The goal is a band gap of 0.638 eV, within 0.080 eV, among 12 crystals that contain scandium. We calculate candidates one by one with PBEsol in VASP.

Previous calculations supply the volume per atom for all candidates. We list them here.

```
candidate           volume per atom (Å³)
RbScTi2O6 (I-42m)                 11.193
CaScFe4 (F-43m)                   14.082
Sc5C3N (P6_3mc)                   15.257
Sc2InNi2 (P4/mbm)                 16.504
ScZr3HfAlN2 (P3m1)                16.808
ScGaIn2N4 (R3m)                   11.436
YSc2InN4 (Pmmm)                   12.374
ScZrVMn (Pmmm)                    16.921
LiScSe2 (I4_1/amd)                19.791
Sc3Si2N3O4 (I-4m2)                 9.417
Sc4TeSeO4 (Cmmm)                  15.186
KScTi2O6 (I-42m)                  10.897
```

The choice of candidates follows earlier results for crystals that contain scandium, in which those with a larger volume per atom mostly show a smaller band gap.

We start with KScTi2O6, which gives 2.030 eV. The result is too high. Next comes Sc2InNi2, whose volume per atom is larger at 16.504 Å³, and it yields 0.000 eV. From the last two points, a straight line gave about 14.742 Å³ for the volume per atom at the target. Sc4TeSeO4, with 15.186 Å³, was nearest among those left and gave 0.622 eV. So this crystal is the one we look for, found after three runs.